Among 10 films with (10-10) faces that contain palladium, we look for one with a maximum atomic spin moment of 2.937 μB ± 0.100 μB. Candidates are calculated one by one with PBEsol in VASP 6.6.1. Each candidate's density of states near the Fermi level is already available from earlier calculations, as shown here.

```
candidate        crystal structure                    film  DOS within 0.2 eV of the Fermi level (states/eV per atom)
CrPdSiSb(10-10)                  –  7 Å, Si at the surface                                                      0.625
CrPdSb2(10-10)                   –  7 Å, Sb at the surface                                                      0.548
FePd(10-10)              NiAs type                   9.3 Å                                                      0.804
NiPd(10-10)                  P-3m1                   4.6 Å                                                      1.905
CrPdSbP(10-10)                   –   7 Å, P at the surface                                                      0.590
CrPdSbAs(10-10)                  –  7 Å, As at the surface                                                      0.553
CoPdSn2(10-10)               P-3m1                   3.4 Å                                                      1.203
MnPdTe2(10-10)               P-3m1                   7.1 Å                                                      0.580
CoPd(10-10)                   R-3m                   3.8 Å                                                      1.406
MnPdGe(10-10)                P-62m                  16.3 Å                                                      0.422
```

Earlier results for films with (10-10) faces that contain palladium show that those with a higher density of states near the Fermi level mostly have a smaller maximum atomic spin moment. This guides the choice.

The search starts with CoPd(10-10), which yields 2.061 μB. The value is too low. Moving to a lower density of states near the Fermi level, we take CoPdSn2(10-10), whose density of states near the Fermi level is 1.203 states/eV per atom, and obtain 0.994 μB. The rule of thumb fails for CoPdSn2(10-10), whose result is further from the target. Since the density of states near the Fermi level does not tell the whole story, the search continues. Since the value falls short of the target, we pick CrPdSb2(10-10), with a lower density of states near the Fermi level of 0.548 states/eV per atom. Its result is 3.043 μB. A straight line through the two latest results reaches the target at a density of states near the Fermi level near 0.582 states/eV per atom. MnPdTe2(10-10) has the closest density of states near the Fermi level of the remaining crystals, 0.580 states/eV per atom, and yields 3.680 μB. The result for MnPdTe2(10-10) moved away from the target, against the rule of thumb, so the density of states near the Fermi level is not all that counts. The search continues. To bring the value down, the next choice has a higher density of states near the Fermi level: FePd(10-10), with 0.804 states/eV per atom, giving 3.003 μB. This crystal is the match, and the search concludes.